Here we search 12 crystals that contain aluminium for one whose shear modulus comes to 92.2 GPa within 3.0 GPa. Calculations with SevenNet-l3i5 in SevenNet are run for one candidate at a time.

We begin with what earlier calculations tell us: the formation energy of every candidate, shown in the table below.

```
candidate     structure  formation energy (eV/atom)
YSc6AlN8             Pm                      -1.754
Ti2Al5Co2Rh5       P4mm                      -0.897
Al3NiPt            P3m1                      -0.838
ScAlGa2N4            Cm                      -0.787
MgAl4SnO8         F-43m                      -2.559
TiTa3Al2C2         P3m1                      -0.640
AlIn3O6              R3                      -1.884
Al3As2P           I-4m2                      -0.552
ScAlSb2          P4/mmm                      -0.400
TiAlRu2         Heusler                      -0.785
TaAlPb2O6        P4/mmm                      -2.198
AlIn3As3P          Amm2                      -0.302
```

Among crystals that contain aluminium, earlier results show that the shear modulus is mostly lower when the formation energy is higher. This guided which candidate we tried.

The calculation for YSc6AlN8, the first candidate, gives 80.7 GPa. The result is below the target. Following the rule of thumb, we turn to a lower formation energy and try TaAlPb2O6 (-2.198 eV/atom), which gives 95.1 GPa. This is the crystal we were looking for, so the search ends here after two runs.